We calculate the volume per atom of InTe (P6_3/mmc) with PBE+D3 in SIESTA at several values of the biaxial strain in the (0001) plane, and stop when it reaches 35.39 Å³ within 0.09 Å³. We restrict the search to -3.6, -2.4, -1.2 and 0 %, since the setup allows runs at these settings only.

At 0 %, the first calculation yields 37.20 Å³. The result so far is too high. Since stretching a crystal usually gives it more volume, the search moves to -1.2 %, which gives 36.62 Å³. A straight line through the last two runs reaches the target at about -3.7 %. The nearest available setting is -3.6 %, and it gives 35.41 Å³. This falls within the tolerance, which completes the search in three runs.